Locating the strain along [0001] under uniaxial stress that gives MgZnO2 (P-6m2) a chosen minimum optical phonon frequency

The aim is to find the strain along [0001] under uniaxial stress at which the minimum optical phonon frequency of MgZnO2 (P-6m2) reaches 210.61 cm⁻¹, to within 0.50 cm⁻¹. Calculations with rigid-ion Morse in LAMMPS are used for this. Runs can be performed only at -0.8, 0, +0.8 and +1.6 %.

At 0 %, the first result is 221.29 cm⁻¹. As the value is too high and the direction is not yet known, the next run is at +1.6 %. It yields 210.81 cm⁻¹. That is close enough to 210.61 cm⁻¹, and the search finishes here.